The task is to find the strain along [001] under uniaxial stress at which the minimum direct gap of Al2Ga2GeO8 (C2/m) reaches 2.945 eV, within 0.009 eV. Calculations with PBE in Quantum ESPRESSO 7.5 answer this. Calculations are available only at -2.4, -1.2, 0, +1.2 and +2.4 %.

Run 1 is at −1.2 % and gives 2.909 eV. This value is too low. One run does not show which way to go. A second run is therefore made at −2.4 %. It gives 2.947 eV. The target of 2.945 eV is reached within the tolerance. The search ends after two runs. The runs interpolate to about −2.34 % for a value of exactly 2.945 eV.